The question here is which of 10 crystals of space group P4/mmm has a degree of spin polarisation near the Fermi level of 34.57 %, within 2.00 %. The degree of spin polarisation near the Fermi level is calculated for one candidate at a time with WC in GPAW 26.7.0. For each candidate, the volume per atom is known from previous calculations. The values are as follows.

```
candidate	volume per atom (Å³)
CoAg	13.801
FeNiAu2	14.308
FeNiPt2	13.248
NbCo2Pt	12.974
NbCo2Ni	11.757
NiAg	13.561
CaNiO2	11.162
CrFe3	11.060
FeNi	10.895
FeAg	14.349
```

The choice is guided by earlier results for crystals of space group P4/mmm, where the degree of spin polarisation near the Fermi level is mostly higher when the volume per atom is larger. The first calculation, for FeAg, yields 70.18 %. Since the result lies above the target, a crystal with a smaller volume per atom is taken next: CaNiO2, at 11.162 Å³, which gives 50.24 %. With the last result too high, FeNi is chosen next for its smaller volume per atom of 10.895 Å³. Its calculation gives 28.05 %. The linear estimate from the last two results is a volume per atom of about 10.973 Å³. Among those left, CrFe3 lies closest (11.060 Å³) and gives 35.82 %. This crystal satisfies the target within the tolerance, which ends the search after four runs.